Shear strain between [11-20] and [1-100] as a control parameter for the band gap of Al3AsP2 (P3m1)

The question addressed here is the shear strain between [11-20] and [1-100] needed for the band gap of Al3AsP2 (P3m1) to reach 2.08 eV within 0.01 eV. It is answered by TASK calculations run in GPAW. Before these calculations, all structures were relaxed with PBEsol. Calculations are available only at 0, +1.12, +2.25 and +3.38 %.

Beginning at +3.38 %, the calculation returns 2.00 eV. A value that is too low at the extreme setting of the range leaves only one direction open. The search continued with +1.12 % and obtained 2.16 eV. A straight line through the last two runs reaches the target at about +2.2 %. The nearest available setting is +2.25 %, which gives 2.08 eV. This satisfies the tolerance around the target 2.08 eV, and the search concludes after three runs.